The aim is to establish, by rev-vdW-DF2 calculations in Quantum ESPRESSO 7.5, the biaxial strain in the (0001) plane at which the effective electron mass of W3MoTe2Se6 (P3m1) equals 0.476 mₑ to within 0.004 mₑ. Before these calculations, all structures had been relaxed using PBE+D3(BJ). Runs are limited to -1.5, -0.75, 0 and +0.75 %, and no intermediate settings are available.

The first run, at -0.75 %, gives 0.513 mₑ. The result exceeds the target, but one run cannot show the trend. A second run at +0.75 % gives 0.561 mₑ.

The last two runs, joined by a straight line, point to about -1.91 %. The run at -1.5 %, the nearest available, gives 0.477 mₑ. This meets the target of 0.476 mₑ within tolerance. The search is complete after three runs.